**Searching over biaxial strain in the (10-10) plane for a target mean nearest-neighbour distance in NaNbS2 (P6_3/mmc)**

For NaNbS2 (P6_3/mmc) I wanted the biaxial strain in the (10-10) plane at which the mean nearest-neighbour distance reaches 2.555 Å, within 0.004 Å. I searched for it with PET-OMAD-S calculations in UPET. The available settings are -3, -1.5, 0, +1.5 and +3 %. No runs are possible between or beyond these values.

I began with a run at 0 % and got 2.564 Å. The value so far is too high. Since stretching a crystal usually moves its atoms apart, I moved to -1.5 %, which gave 2.545 Å. No setting met the tolerance. The target of 2.555 Å lies between the results for -1.5 % and 0 %, which are neighbouring settings, but neither result is close enough. The closer of the two is 0 %, at 2.564 Å. A straight line between the two results reaches the target at about -0.7 %.